### Looking for a target change in volume per atom among point defects in crystals that contain phosphorus

Which of these 8 point defects in crystals that contain phosphorus reaches a change in volume per atom of -1.9 % (within 0.2 %)? We check one candidate after another with PBE+D3(BJ) calculations in Quantum ESPRESSO.

For each candidate, the distance to the site's neighbours is already known from earlier calculations:

| candidate | crystal structure | defect | mean distance to neighbours (Å) |
|---|---|---|---|
| Ga3In3As5P | P3m1 | 20% C | 2.2602 |
| GaP | zinc blende | 25% Mg | 2.4666 |
| Al2PN | R3m | Ge-doped, cell of 28 atoms | 2.4129 |
| GaBPN | P-6m2 | S-doped, cell of 36 atoms | 2.2321 |
| Al2GaB3P3N3 | P-62m | Si-doped, cell of 36 atoms | 1.7017 |
| SiPCl | Cc | Br-doped, cell of 30 atoms | 2.2437 |
| Al2AsP | P-4m2 | 25% S | 2.4334 |
| AlBPN | P-6m2 | O-doped, cell of 48 atoms | 1.8642 |

In earlier results for point defects in crystals that contain phosphorus, the crystals with a larger change in volume per atom were mostly the ones with a larger distance to the site's neighbours, so we use the distance to the site's neighbours to guide the search.

The first candidate, Al2AsP with 25% S, gives -0.6 %.

To bring the value down, we choose a crystal with a smaller distance to the site's neighbours, namely Ga3In3As5P with 20% C (2.2602 Å). The result is -8.5 %.

From the last two results, a straight line suggests a distance to the site's neighbours of about 2.4049 Å. Among the remaining crystals, Ge-doped Al2PN with 2.4129 Å is closest. It gives -1.7 %.

So this crystal matches within the tolerance, and the search stops here.